# Determination of the strain along [111] under uniaxial stress that gave Si4GeC3 (P-43m) the wanted density

At which strain along [111] under uniaxial stress does the density of Si4GeC3 (P-43m) come to 3.66 g/cm³, within 0.01 g/cm³? r2SCAN calculations in VASP were used to find out. The available runs covered -2, -1, 0, +1 and +2 %, and nothing in between or beyond.

The search started at +1 %, which gave 3.59 g/cm³. It was known that stretching a crystal usually lowers its density. As the current value was too low, the search moved to −1 %, which gave 3.64 g/cm³. The last two runs, joined by a straight line, indicated about −1.8 %. At −2 %, the closest available, the result was 3.66 g/cm³. The result met the target of 3.66 g/cm³ within the tolerance, so no further runs were made.